# On the choice of pressure for a specified lattice parameter a in ThAu2 (P6/mmm)

Calculations with r2SCAN, carried out in VASP 6.6.1, are used to find the pressure at which ThAu2 (P6/mmm) has a lattice parameter a of 4.776 Å, to within 0.002 Å. At settings other than 0, 1.5, 3, 4.5 and 6 GPa, no runs could be done.

Starting at 4.5 GPa, one obtains 4.744 Å. The current result is too low, and pressure usually shortens the lattice parameters. This fixes the side on which the next setting is chosen. At 1.5 GPa the calculation gives 4.765 Å. Drawing a straight line through the two most recent results gives an estimate of about -0.1 GPa. At the nearest available setting, 0 GPa, the value is 4.776 Å. The result therefore agrees with the target of 4.776 Å within the tolerance, and no further run is needed.

The runs are summarized below in the order in which they were performed.

```
pressure (GPa)  a (Å)
4.5             4.744
1.5             4.765
0               4.776
```